**Finding the strain along [111] under uniaxial stress that gives Fe4Co3Pd (Im-3m) a chosen density**

Using EAM in LAMMPS, we look for the strain along [111] under uniaxial stress that brings the density of Fe4Co3Pd (Im-3m) to 8.757 g/cm³, within 0.010 g/cm³. We can run calculations at -1.5, 0, +1.5 and +3 % and at no other settings.

The first run, at +1.5 %, gives 8.825 g/cm³. As stretching a crystal usually lowers its density, and the result so far is too high, +3 % is tried next. It yields 8.758 g/cm³. The result lies within the tolerance, which ends the search after two runs.